Using SCAN in GPAW, I vary the biaxial strain in the (11-20) plane until the band gap of Zn3BeS4 (P3m1) is 3.21 eV to within 0.02 eV. The crystal structures had been relaxed with r2SCAN before these calculations. The settings open to me are -2, -1, 0, +1 and +2 %, and nothing else.

I started at 0 % and got 3.15 eV. That is too low, and one run does not tell me which way to go, so I made a second run at +2 %. It gives 2.85 eV. Wrong direction. Next is -1 %, on the other side, which gives 3.21 eV. Close enough to 3.21 eV. Search done.